The biaxial strain in the (0001) plane is sought at which the mean nearest-neighbour distance of ZrWN2 (P-6) reaches 2.099 Å, within 0.001 Å. This is answered by calculations with PBE in VASP. Runs are possible only at -3, -2, -1 and 0 %.

The search is started at 0 %. The result is 2.107 Å.

The present value is too high. The side to search is set by a known relation: stretching a crystal usually moves its atoms apart. Accordingly −1 % is used. It yields 2.099 Å.

The tolerance is met, so no further runs are needed.